**Adjusting pressure to reach a target lattice parameter c in RuSn2 (I4/mcm)**

The question is at which pressure the lattice parameter c of RuSn2 (I4/mcm) reaches 5.539 Å, within 0.010 Å. Calculations with PBEsol in VASP are used to answer it. Only the settings 0, 5, 10, 15 and 20 GPa were available for the calculations.

The initial run at 0 GPa returned 5.712 Å.

Since the value so far is too high and pressure usually shortens the lattice parameters, the search continued with 5 GPa. This run gave 5.646 Å.

The last two results, joined by a straight line, indicate roughly 13.1 GPa. At 15 GPa, the closest setting, the result was 5.541 Å.

This result falls within the accepted tolerance around the target of 5.539 Å. No further setting was tested.